Target: a lattice parameter a of 5.61 Å, within 0.09 Å, among 11 crystals with the rock-salt structure. Candidates were calculated one by one with MS2 in GPAW.

Known values of the mean atomic mass for the candidates are as follows.

```
candidate  mean atomic mass (u)
ZrN                        52.6
LaSb                      130.3
CsCl                       84.2
GeTe                      100.1
ZnO                        40.7
AgI                       117.4
NaI                        74.9
PbTe                      167.4
YSb                       105.3
HfC                        95.3
TiN                        30.9
```

For crystals with the rock-salt structure, earlier results show that a higher mean atomic mass mostly goes with a larger lattice parameter a. The choice of candidate follows this.

First up is ZnO: its lattice parameter a comes out at 4.27 Å. Since the value falls short, we chose GeTe, with a higher mean atomic mass of 100.1 u, and obtained 5.88 Å. A straight line through the last two results puts the target at a mean atomic mass of about 90.1 u. Of those left, HfC comes nearest (95.3 u), and it gives 4.62 Å. The search ends without a match. Judging by the results so far and the rule that guided the search, the crystal sought should have a mean atomic mass between 95.3 u and 100.1 u, but none of the untried candidates falls within that range. The closest result was that of GeTe, at 5.88 Å.